## Cu3Sn (Pmmn): setting the volume per atom by biaxial strain in the (001) plane

The task: find the biaxial strain in the (001) plane at which the volume per atom of Cu3Sn (Pmmn) comes to 14.47 Å³, within 0.02 Å³. The runs use SevenNet-l3i5 in SevenNet 0.13.0. Only a limited set of settings is available. It consists of 0, +1.2, +2.4 and +3.6 %.

We start at +2.4 %. The result is 14.59 Å³.

Our value is too high. Because stretching a crystal usually gives it more volume, the search moves toward +1.2 %. That run gives 14.50 Å³.

Still short of the target. Going further, to 0 %, gives 14.42 Å³.

At this point the search stops. Neither 0 % nor +1.2 % is within the tolerance, although 14.47 Å³ lies between their results. The two are neighbours. Closest is +1.2 %, with 14.50 Å³. Interpolating linearly gives about +0.8 % for the target.